Goal: a mean nearest-neighbour distance of 2.389 Å (tolerance 0.002 Å) for AlP (zinc blende), by adjusting the share of P replaced by As. Method: PET-OMat-S in UPET. I can only run calculations at the following settings: 0, 16.7, 66.7, 83.3 and 100 %.

I began with a run at 83.3 %, which gave 2.442 Å. With the value too high and only one run done, I chose 66.7 % as a probe. It gave 2.419 Å. The direction was right, the step too small. At 0 % I obtained 2.385 Å.

The results at 0 % and 66.7 % enclose the target. A run at 16.7 % gave 2.390 Å. The result lies within the tolerance of the target, so no further runs are needed. Interpolating between the runs, exactly 2.389 Å would be reached at about 13.4 %.